Among 10 crystals of space group P2_1/c, which reaches a minimum direct gap of 4.84 eV to within 0.20 eV? VASP calculations with PBEsol, one candidate at a time, will tell. Table: mean nearest-neighbour distance of each candidate, from earlier calculations.

\begin{tabular}{lr}
\hline
candidate & mean nearest-neighbour distance (Å) \\
\hline
Ba2Bi2O5 & 2.2117 \\
BaPO3 & 1.7696 \\
HfZn2SiO6 & 1.8694 \\
RuP4 & 2.2115 \\
ZrHfO4 & 2.0785 \\
Zn3Sb2O8 & 1.9258 \\
Ca2SiO4 & 1.8294 \\
LiLa2TaO6 & 2.0786 \\
La2YScO6 & 2.1722 \\
Sr3Ge2As4 & 2.6659 \\
\hline
\end{tabular}

Earlier results for crystals of space group P2_1/c show that those with a larger mean nearest-neighbour distance mostly have a smaller minimum direct gap. This guides the choice of candidates. The first candidate is ZrHfO4, with a minimum direct gap of 3.68 eV. Too low, so next comes a crystal with a smaller mean nearest-neighbour distance: Zn3Sb2O8, at 1.9258 Å. It gives 1.21 eV. The result for Zn3Sb2O8 moved away from the target, against the rule of thumb, so the mean nearest-neighbour distance is not all that matters. Since that is too low, BaPO3, with a smaller mean nearest-neighbour distance of 1.7696 Å, is next. Result: 5.19 eV. A straight line through the last two results gives a target mean nearest-neighbour distance of about 1.7833 Å. Ca2SiO4, at 1.8294 Å, is the closest one left and yields 4.77 eV. It meets the target 4.84 eV, and the search ends with this crystal.